One at a time, 11 films that contain nitrogen are examined with PBE in the unnamed plane-wave code to find a crystal whose ionisation energy comes to 5.26 eV, within 0.10 eV.

Each candidate's mean nearest-neighbour distance is known from earlier work of this kind and is shown in the following table.

```
candidate,crystal structure,film,mean nearest-neighbour distance (Å)
NaGe2N3(110),Cmc2_1,15.1 Å,1.9190
Sc3AlN4(010),C2/m,6.2 Å,1.9846
BN(11-20),wurtzite,6.4 Å,1.4959
Lu2Si3N4O3(100),P-42_1m,3.8 Å,1.7751
LiSiNO(100),Pca2_1,7.9 Å,1.6958
Y2Sc3N5(110),I4/mmm,9.4 Å,2.2366
TaNO(010),P2_1/c,7.6 Å,1.9723
Sc2InN3(10-10),P-3m1,11.1 Å,2.1361
Sc3GaN4(100),I4/mmm,9.0 Å,2.1617
In2PN(11-20),P3m1,7.8 Å,2.2299
In5As4N(11-20),R3m,8.5 Å,2.5015
```

In films that contain nitrogen, as earlier calculations show, a larger mean nearest-neighbour distance mostly coincides with a lower ionisation energy. The search takes this tendency as its guide. The first candidate is Sc3GaN4(100), whose ionisation energy comes out as 3.84 eV. The last result lies below the target, which points to a crystal with a smaller mean nearest-neighbour distance. Lu2Si3N4O3(100), at 1.7751 Å, produces 5.26 eV. That matches the target of 5.26 eV, so this crystal is the one being looked for.